Sequential PBE calculations in CP2K 2026.2 are used to identify, among 10 crystals of space group R-3, a crystal with a minimum direct gap of 1.787 eV within 0.100 eV. Earlier calculations give the formation energy of each candidate:

| candidate | formation energy (eV/atom) |
|---|---|
| CaLi3MnN3 | -0.7008 |
| Li2MgSi2O6 | -2.3471 |
| MgZrB2O6 | -2.7544 |
| LuScB2O6 | -3.0236 |
| YAlO3 | -3.1476 |
| Li2TaVO6 | -2.4788 |
| Y2AlGaO6 | -2.9434 |
| CdTiO3 | -2.2448 |
| Ga3InO6 | -1.6816 |
| SnPb6S7 | -0.5349 |

Previous results for crystals of space group R-3 establish a tendency for the minimum direct gap to be smaller where the formation energy is higher. The search makes use of this.

For CdTiO3, the first candidate, the calculated minimum direct gap is 2.929 eV. The next candidate, Ga3InO6, has a higher formation energy of -1.6816 eV/atom, chosen because the last result was too high. Its result is 1.848 eV. This is the crystal that was sought, and the search ends.